### Searching oxygen vacancies for a given defect formation energy

Among 15 oxygen vacancies, I searched for a defect formation energy of 4.951 eV within 0.100 eV, running PBE in VASP for one candidate at a time.

The table lists the maximum shift of a host atom for each candidate, from previous calculations.

```json
[
  {"candidate": "Ba2ZrHfO6", "crystal structure": "P4/mmm", "defect": "O vacancy (next to 1 Hf and 1 Zr), cell of 29 atoms", "max. shift of a host atom (Å)": 0.0},
  {"candidate": "Ta2O5", "crystal structure": "Pbam", "defect": "O vacancy (site 2 of 3), cell of 27 atoms", "max. shift of a host atom (Å)": 1.2},
  {"candidate": "ZrO2", "crystal structure": "P4_2/mnm", "defect": "O vacancy, cell of 23 atoms", "max. shift of a host atom (Å)": 0.1},
  {"candidate": "Ba2TaFeO6", "crystal structure": "P4/mmm", "defect": "O vacancy (next to 2 Ta), cell of 29 atoms", "max. shift of a host atom (Å)": 2.6},
  {"candidate": "SiGe3O8", "crystal structure": "C2", "defect": "O vacancy (site 1 of 4), cell of 23 atoms", "max. shift of a host atom (Å)": 0.4},
  {"candidate": "Mg6CdFeO8", "crystal structure": "P4/mmm", "defect": "O vacancy (next to 1 Cd, 1 Fe and 4 Mg), cell of 31 atoms", "max. shift of a host atom (Å)": 0.7},
  {"candidate": "MgZnO2", "crystal structure": "R-3m", "defect": "O vacancy, cell of 27 atoms", "max. shift of a host atom (Å)": 0.3},
  {"candidate": "LiMg6GaO8", "crystal structure": "P4/mmm", "defect": "O vacancy (next to 6 Mg), cell of 31 atoms", "max. shift of a host atom (Å)": 0.0},
  {"candidate": "Li4TiO4", "crystal structure": "Cmcm", "defect": "O vacancy (site 2 of 2), cell of 35 atoms", "max. shift of a host atom (Å)": 0.2},
  {"candidate": "ZrGeSn2O8", "crystal structure": "I-4", "defect": "O vacancy (next to 2 Sn and 1 Zr), cell of 23 atoms", "max. shift of a host atom (Å)": 0.5},
  {"candidate": "BaTiO3", "crystal structure": "P4mm", "defect": "O vacancy (next to 2 Ti), cell of 29 atoms", "max. shift of a host atom (Å)": 0.1},
  {"candidate": "HfWO5", "crystal structure": "Pm", "defect": "O vacancy (site 3 of 5), cell of 27 atoms", "max. shift of a host atom (Å)": 1.4},
  {"candidate": "Mg2TiO4", "crystal structure": "Imma", "defect": "O vacancy (next to 3 Mg and 1 Ti), cell of 27 atoms", "max. shift of a host atom (Å)": 0.2},
  {"candidate": "K2TaNbO6", "crystal structure": "P4mm", "defect": "O vacancy (next to 1 Nb), cell of 29 atoms", "max. shift of a host atom (Å)": 0.2},
  {"candidate": "Ti2VGeO8", "crystal structure": "Cmm2", "defect": "O vacancy (site 3 of 4), cell of 23 atoms", "max. shift of a host atom (Å)": 0.4}
]
```

Among oxygen vacancies, a larger maximum shift of a host atom has mostly gone with a lower defect formation energy in earlier results, so the search uses that.

1. The calculated defect formation energy of the O vacancy in Mg2TiO4, the first candidate, is 6.032 eV.
2. Since the value is too high, a larger maximum shift of a host atom is needed. The O vacancy in Mg6CdFeO8, with 0.7 Å, gives 4.482 eV.
3. A linear estimate through the last two runs gives about 0.5 Å in maximum shift of a host atom. The closest candidate not yet run is the O vacancy in ZrGeSn2O8, at 0.5 Å. It gives 3.129 eV.
4. For the O vacancy in ZrGeSn2O8 the value moved away from the target. The tendency with maximum shift of a host atom does not hold here. Since the value is too low, a smaller maximum shift of a host atom is needed. The O vacancy in MgZnO2, with 0.3 Å, gives 4.896 eV.

That is close enough to 4.951 eV to be within the tolerance, so this crystal is the one sought.